# Shear modulus among crystals of space group F222

In this part we want to find which of 8 crystals of space group F222 has a shear modulus of 32.6 GPa, within 3.0 GPa. The shear modulus is calculated for one candidate at a time with PBE in the unnamed plane-wave code. For each candidate, the formation energy is known from previous calculations:

| candidate | formation energy (eV/atom) |
|---|---|
| ZnCdSb4 | 0.005 |
| TiNbSi2Ge2 | -0.451 |
| HfTiSi2Ge2 | -0.440 |
| Sc2Ta2GaAs | -0.512 |
| TiTaSi2Ge2 | -0.397 |
| ZnCdAs4 | -0.090 |
| ZrTiSi2Ge2 | -0.477 |
| ZnCdP4 | -0.163 |

Among crystals of space group F222, earlier results show that a lower shear modulus is mostly found where the formation energy is higher. This guided our choice. We started with ZnCdSb4, which gives 16.1 GPa. This is too low, so next we tried a crystal with a lower formation energy: ZnCdP4, whose formation energy is -0.163 eV/atom. It gives 30.7 GPa. This crystal fits the target of 32.6 GPa, and the search ends after two runs.